At what shear strain between [110] and [001] does the band gap of MgO (rock salt) reach 6.42 eV, to within 0.01 eV? We answer this with calculations using HSE06 in the unnamed plane-wave code. The set of available settings is limited to 0, +1.8, +3.6 and +5.4 %.

The first run, at 0 %, gives 6.56 eV.

At the extreme setting the value is too high. With no setting further out to try, the search has to continue on the opposite side, and +3.6 % is the next candidate. Its result is 6.42 eV. That is within the tolerance, so the search finishes after two runs.